The aim was to find the share of In replaced by Ga at which the Poisson's ratio of InSb (zinc blende) reached 0.286, within 0.002. This was done with PET-MAD-S 1.6 calculations in UPET. Only the settings 0, 25, 50, 75 and 100 % were available for the runs.

Starting at 50 %, the first result was 0.273. The value lay below the target, but one run did not indicate the direction of change. A second run at 100 % gave 0.253. A straight line through the last two runs reached the target at about 18 %. The nearest available setting was 25 %, which gave 0.285. Since this fell within the tolerance, the search stopped after three runs.